Among 9 crystals of two elements, one with an elastic constant C13 of 232 GPa within 5 GPa is sought. MACE-MPA-0 calculations in MACE, one candidate at a time.

From previous calculations, the candidates have the following volumes per atom:

```
candidate  structure  volume per atom (Å³)
CuS         P4_2/mmc                18.026
AlMo            R-3m                15.446
FePd4           R-3m                14.944
TaN          WC type                10.857
VAl3          I4/mmm                14.229
Mn2Al         I4/mmm                11.670
Si13Ge           R3m                20.614
Nb5C6       P6_3/mcm                12.130
NiPd       NiAs type                13.392
```

Previous results for crystals of two elements mostly pair a larger volume per atom with a lower elastic constant C13, and candidates are chosen accordingly.

Starting with Si13Ge: elastic constant C13 41 GPa.

Since the target is undershot, the next candidate is TaN, whose volume per atom is smaller at 10.857 Å³, and it returns 235 GPa.

Close enough to 232 GPa, so this is the crystal sought.